Task: among 12 crystals that contain cadmium, find one with a minimum direct gap of 1.170 eV, within 0.100 eV. Method: PBEsol. Program: SIESTA. One candidate per run. The structures used here come from a relaxation with r2SCAN. That step came first.

The table gives the known mean atomic mass of each candidate.

```
candidate     structure  mean atomic mass (u)
Zn2CdHg2Te5        Imm2                 128.2
Cs4CdPb3Br12      Im-3m                 111.2
ZnCd4Se2S3          R3m                  76.9
Cd8Te7Se           Pmm2                 117.0
NaCdBO3            C2/c                  32.4
In2CdF4          I4/mmm                  59.7
Zn4CdO5           I-4m2                  45.4
CdAg2SiSe4        I-42m                  84.0
CdSO4              Cmcm                  34.7
ZnCd2S3            Imm2                  64.4
Cs4CdAsP            R3m                 107.1
CdCO3              R-3c                  34.5
```

Among crystals that contain cadmium, a higher mean atomic mass mostly goes with a smaller minimum direct gap, according to earlier results. We use this to choose the next candidate.

Start with CdCO3. The run gives 3.786 eV. Too high. So the next candidate has a higher mean atomic mass. This is Cs4CdPb3Br12, at 111.2 u. Result: 2.371 eV. Above the target. Next candidate: Zn2CdHg2Te5, with a higher mean atomic mass of 128.2 u. Result: 0.248 eV. A straight line through the last two results puts the target at a mean atomic mass of about 120.8 u. Closest among those left is Cd8Te7Se (117.0 u), which gives 0.548 eV. Search ended. Based on the results so far and the search rule, the wanted crystal should have a mean atomic mass between 111.2 u and 117.0 u. No untried candidate lies in this range. The closest result was that of Cd8Te7Se, with 0.548 eV.